## Tuning the volume per atom of Nb2Ag2Se3O3 (R3) by pressure

Task: find the pressure at which the volume per atom of Nb2Ag2Se3O3 (R3) reaches 15.5 Å³, within 0.1 Å³. Calculations with PBE in the unnamed code answer this. Runs are possible only at 0, 4, 8 and 16 GPa.

Starting at 0 GPa yields 18.3 Å³. Current value: too high. It is known that pressure lowers the volume per atom. Accordingly, 8 GPa comes next and gives 16.4 Å³. The change helped but did not suffice. At 16 GPa, further along, the value is 15.4 Å³. That is within the tolerance of the target, so the search ends.